# Search over share of Zn replaced by Mg for a prescribed lattice parameter c of Zn2SiGeN4 (P2_1)

The question is at which share of Zn replaced by Mg the lattice parameter c of Zn2SiGeN4 (P2_1) equals 6.494 Å, to within 0.009 Å. It is answered by r2SCAN calculations carried out in VASP 6.6.1. Runs are available only at the following settings: 0, 25, 50, 75 and 100 %.

At 25 %, the calculated value is 6.398 Å. Result too low. To establish the direction, the next run is at 75 %: 6.489 Å. The search is terminated: the tolerance is satisfied after two runs.